## Searching crystals that contain tungsten for a target formation energy

Which of 16 crystals that contain tungsten reaches a formation energy of -1.5559 eV/atom, within 0.0600 eV/atom? We answer by computing candidates in turn with PBEsol in Quantum ESPRESSO. Each candidate is listed with its known mean atomic mass.

```
candidate	structure	mean atomic mass (u)
Ta2W2Si5Ge3	Pm	90.66
TaWCN	R3m	97.70
Nb2WMo3	Cmm2	109.58
ZrWGe2	Pmmn	105.08
IrWMoO9	P4mm	51.33
TiWSiGe	Pmm2	83.11
TaW2C2	P6_3/mmc	114.53
Ta2NbWC4	R3m	85.84
ZrWTe2Se2	P2/m	114.70
Ba2MgWSe6	Fm-3m	95.66
HfW4CN4	R3m	98.19
LiTiWO5	Amm2	39.83
WAsO5	Pnma	48.39
Nb3W	Fm-3m	115.64
CrWCN	P3m1	65.46
TaWMo2N4	Pmm2	76.59
```

Previous results on crystals that contain tungsten indicate that the formation energy is mostly higher where the mean atomic mass is higher. The search relies on this trend.

Nb3W is calculated first. The result is -0.0354 eV/atom.

Since the value is above the target, we try CrWCN, with a lower mean atomic mass of 65.46 u. This gives -0.3873 eV/atom.

The result is too high. We therefore pick a crystal with a lower mean atomic mass: LiTiWO5, at 39.83 u. It gives -2.4920 eV/atom.

By a linear estimate, the target corresponds to a mean atomic mass of about 51.23 u. IrWMoO9, at 51.33 u, is the nearest remaining choice. It yields -1.5337 eV/atom.

With this result inside the tolerance, the search identifies this crystal and stops.